Finding the pressure that gives SnC (P6_3mc) a chosen minimum direct gap

For SnC (P6_3mc), the minimum direct gap depends on the pressure. We look for the setting that gives 2.28 eV, within 0.03 eV, using HSE06@PBE in GPAW. The crystal structures were relaxed beforehand with PBEsol, a different method from the one used for these values. The available settings are limited to 0, 4, 8, 12 and 16 GPa. Other settings cannot be computed.

We start at 0 GPa. The result is 1.69 eV.

The opening run, at one extreme of the settings, fell short of the target. Because of this, only settings on one side are left. We try 8 GPa next and obtain 2.05 eV.

A linear estimate from the last two runs puts the target at about 13.1 GPa. The closest setting we can use is 12 GPa, and it gives 2.20 eV.

The last two runs define a straight line. It meets the target at about 14.1 GPa, so we take the nearest setting, 16 GPa. The result is 2.33 eV.

No setting gives a result within the tolerance. The target, 2.28 eV, lies between the results for the neighbours 12 GPa and 16 GPa. The closer of these is 16 GPa, at 2.33 eV. If we interpolate linearly, the target would be reached at about 14.5 GPa.

The runs described so far are gathered below. Each row is one run, listed in the order in which it was made.

```
pressure (GPa)	minimum direct gap (eV)
0	1.69
8	2.05
12	2.20
16	2.33
```